## HfMoN2 (P-6m2): setting the minimum optical phonon frequency by biaxial strain in the (0001) plane

Goal: find the biaxial strain in the (0001) plane at which the minimum optical phonon frequency of HfMoN2 (P-6m2) reaches 140.2 cm⁻¹, within 2.0 cm⁻¹. Calculations with PET-MAD-S 1.6 in UPET are used to answer this. Available settings for the runs: -2, -1, 0, +1 and +2 %, and no others.

The search starts at 0 %, which gives 131.2 cm⁻¹.

The value lies below the target. Since one run cannot tell which direction helps, a second is made at +1 %, with 121.0 cm⁻¹.

A straight line through the last two runs reaches the target near -0.9 %. The nearest available setting is -1 %, which gives 140.3 cm⁻¹.

That is within tolerance, so the search stops here.